At which biaxial strain in the (0001) plane does the band gap of Mg4TeSeS2 (P3m1) reach 1.22 eV, within 0.02 eV? We answer this with PBE calculations in VASP 6.6.1. We can run the calculation only at -4.5, -3, -1.5 and 0 %.

A first calculation at 0 % returns 1.33 eV. An extreme setting starts the search, and its result exceeds the target. This leaves candidates on one side only. Among them, −3 % comes next and gives 1.09 eV. The last two runs, joined by a straight line, point to roughly −1.4 %. We choose −1.5 %, the nearest available setting, and find 1.22 eV. With this value inside the tolerance, the search stops. It takes three runs in all.